Target isotopically pure lattice thermal conductivity at 300 K of BeTe (zinc blende): scan over biaxial strain in the (110) plane

The question was at which biaxial strain in the (110) plane the isotopically pure lattice thermal conductivity at 300 K of BeTe (zinc blende) would come to 102 W/(m K), with a tolerance of 3 W/(m K). Calculations with PET-MAD-S 1.6 in UPET were used to answer it. Calculations were possible only at 0, +1.2, +2.4 and +3.6 %, so the search was restricted to these settings.

At 0 %, the first calculation gave 121 W/(m K). The opening run sat at one end of the range of settings, and its result was too high. That left settings on one side only, and the run at +2.4 % that followed gave 76 W/(m K). A linear estimate from the last two runs put the target at about +1.0 %, so we ran at +1.2 %, the closest setting available. It gave 100 W/(m K). The value fell within the tolerance around the target of 102 W/(m K), which ended the search.

The following table records every run, in the sequence in which it was done.

| strain (%) | lattice thermal conductivity at 300 K, single isotopes (W/(m K)) |
|---|---|
| 0 | 121 |
| 2.4 | 76 |
| 1.2 | 100 |